The aim is to find, among 14 crystals that contain magnesium, one whose mean nearest-neighbour distance is 2.771 Å to within 0.050 Å. Each candidate is calculated in turn with PET-OMat-S, using UPET.

Below is the mean atomic mass for all candidates, known before the search starts.

\begin{tabular}{lrr}
\hline
candidate & structure & mean atomic mass (u) \\
\hline
MgZnSe2 & P3m1 & 62 \\
Mg2GeO4 & spinel & 26 \\
BaMg2Sb2 & P4/nmm & 86 \\
LaMgTl & P-62m & 123 \\
MgNi2O3 & P-3m1 & 32 \\
MgAgSb & P4/nmm & 85 \\
MgGaB2C2 & Pmm2 & 23 \\
MgCo6Si5Ge & P-6m2 & 45 \\
Mg3TeSeS & Imm2 & 52 \\
MgCuP & P6\_3/mmc & 40 \\
Mg2Cd2Te3S & Pmm2 & 86 \\
Mg2Zn2SeS3 & Pmm2 & 44 \\
Mg3Zn3Se4S2 & Pmn2\_1 & 54 \\
MgCd2Se3 & Cc & 81 \\
\hline
\end{tabular}

Among crystals that contain magnesium, a higher mean atomic mass has mostly gone with a larger mean nearest-neighbour distance in earlier results. We use that to guide the choice.

The search begins with MgZnSe2. Its mean nearest-neighbour distance is 2.513 Å. Too low a value calls for a higher mean atomic mass. The candidate MgCd2Se3, with 81 u, is calculated next and gives 2.628 Å. Below the target. BaMg2Sb2 has a higher mean atomic mass, 86 u, and gives 3.069 Å. The result is too high, so the next mean atomic mass should be lower. MgAgSb has 85 u. It gives 2.927 Å. We are closing this search with no hit. Judging by the results so far and the rule we searched by, the mean atomic mass of the wanted crystal should lie between 81 u and 85 u. None of the untried candidates has a mean atomic mass in that interval. The closest was MgCd2Se3, with 2.628 Å.